Tuning the minimum optical phonon frequency of Na2O (antifluorite) by pressure

Using UPET 0.3.1 with PET-OMAD-S, runs at several values of the pressure are made until the minimum optical phonon frequency of Na2O (antifluorite) is within 2.00 cm⁻¹ of 278.57 cm⁻¹. Runs are available only at the following settings: 0, 2.5, 5 and 7.5 GPa.

A first run at 0 GPa yields 237.83 cm⁻¹. The search started at one end of the range of settings. That first value was too low, so the search has to head the other way. Trying 2.5 GPa gives 253.03 cm⁻¹. Drawing a straight line through the last two results puts the target near 6.7 GPa. The closest setting on offer is 7.5 GPa, and it gives 278.38 cm⁻¹. That is within the tolerance, so the search ends here.